**Biaxial strain in the (0001) plane required for a target density in BN (P-6m2)**

The question addressed is at which biaxial strain in the (0001) plane the density of BN (P-6m2) comes to 2.29 g/cm³, within 0.01 g/cm³. It is answered with r2SCAN+rVV10 calculations in VASP 6.6.1. No settings other than 0, +1.5, +3 and +4.5 % can be used for runs.

The initial calculation is performed at 0 % and yields 2.36 g/cm³. Because stretching a crystal usually lowers its density, and the value so far is too high, the search was moved to +1.5 %. A value of 2.29 g/cm³ was found. With 2.29 g/cm³ at +1.5 %, the target is reached.